## Matching a required formation energy within a set of crystals that contain tin

Our goal is a crystal with a formation energy of -1.350 eV/atom, allowing 0.100 eV/atom either way. There are 16 crystals that contain tin to choose from, and each calculation, done with MACE-MPA-0 in MACE, covers one of them.

From earlier calculations we already know the volume per atom of every candidate:

| candidate | structure | volume per atom (Å³) |
|---|---|---|
| Zn2Cd3SnO6 | P3m1 | 15.6 |
| Cu2Ag3AuSn2 | R3m | 17.9 |
| Cd4SiSnO8 | F-43m | 13.3 |
| SiSn2C | Cm | 20.1 |
| Ge9Sn | R3m | 24.5 |
| NbSnPb2S6 | P4/mmm | 24.2 |
| DyAuSn | P6_3mc | 23.9 |
| TaSnPb2O6 | Fm-3m | 14.2 |
| Y4Ti3SnO14 | R-3m | 12.3 |
| Zn2SnO3 | P3m1 | 14.4 |
| CoRuSn4 | P4/mmm | 20.5 |
| CeSnO4 | P4/nmm | 12.4 |
| Ni4CuAg7Sn4 | Pm | 16.9 |
| Si5SnPbC5 | P3m1 | 14.3 |
| MgSnBi2O6 | P4/mmm | 12.9 |
| Sr2TiSnO6 | P4/mbm | 12.9 |

Earlier results for crystals that contain tin show that those with a larger volume per atom mostly have a higher formation energy. We use this to guide the choice.

First up is Ge9Sn, with a result of 0.023 eV/atom. Too high a result points to a smaller volume per atom, and SiSn2C, at 20.1 Å³, is calculated next, yielding 0.328 eV/atom. The result for SiSn2C moved away from the target, against the rule of thumb. So the volume per atom is not all that counts here. Since the result exceeds the target, the next candidate has a smaller volume per atom. This is Cd4SiSnO8 (13.3 Å³), which gives -1.608 eV/atom. A linear estimate from the last two results suggests a volume per atom of roughly 14.2 Å³. We take TaSnPb2O6, whose volume per atom of 14.2 Å³ is nearest, and get -1.854 eV/atom. So TaSnPb2O6 did not behave as the rule of thumb predicts. The volume per atom does not tell the whole story, but we continue the search. Being below the target, the result points to a larger volume per atom. For Zn2Cd3SnO6 (volume per atom 15.6 Å³), the calculation gave -1.231 eV/atom. From the last two results, a straight line points to a volume per atom of about 15.3 Å³. Among those left, Zn2SnO3 is closest with 14.4 Å³. The calculation gives -1.360 eV/atom. This crystal meets the target, and we have found it after six runs.